**Selection of a crystal from crystals of four elements by its maximum zone-centre phonon frequency without LO shift**

This search covers 11 crystals of four elements. It looks for a maximum zone-centre phonon frequency without LO shift of 755.8 cm⁻¹, within 10.0 cm⁻¹. Each run is a PBEsol calculation in the unnamed plane-wave code for a single candidate.

For each candidate, the bulk modulus was calculated earlier. The table below collects these values.

```
candidate          bulk modulus (GPa)
AlAg2BS4 (I-4)                     88
Zr2NbCN2 (P3m1)                   278
Y3Sc2AlN6 (C2/m)                  186
Ta2VCN2 (Amm2)                    311
AlGa2In3P6 (C222)                  75
ZrVSiC (P4/mmm)                   172
ZnCd5SeS5 (P31m)                   62
Mg2GaAgS4 (I-42m)                  64
Ti4AlInC2 (P-6m2)                 143
SrZrNi4P4 (C2/m)                  156
HfTi3CN3 (Pm-3m)                  286
```

Guide for the search: earlier results for crystals of four elements. In these, the maximum zone-centre phonon frequency without LO shift is mostly higher where the bulk modulus is higher.

First, Ti4AlInC2 is tried. Its maximum zone-centre phonon frequency without LO shift is 657.6 cm⁻¹.

The last result is too low. A crystal with a higher bulk modulus is next. This is Y3Sc2AlN6, with a bulk modulus of 186 GPa. It gives 622.7 cm⁻¹.

Y3Sc2AlN6 did not bring the result closer. The bulk modulus is only a rough guide. Since the value is too low, Zr2NbCN2 follows. Its bulk modulus of 278 GPa is higher. The calculation gives 613.9 cm⁻¹.

With Zr2NbCN2, the value moved the wrong way. So the bulk modulus alone does not decide the outcome. Since the value is too low, Ta2VCN2 follows. Its bulk modulus of 311 GPa is higher. The calculation gives 753.6 cm⁻¹.

Its value meets the target of 755.8 cm⁻¹ within the tolerance. The search stops with this crystal.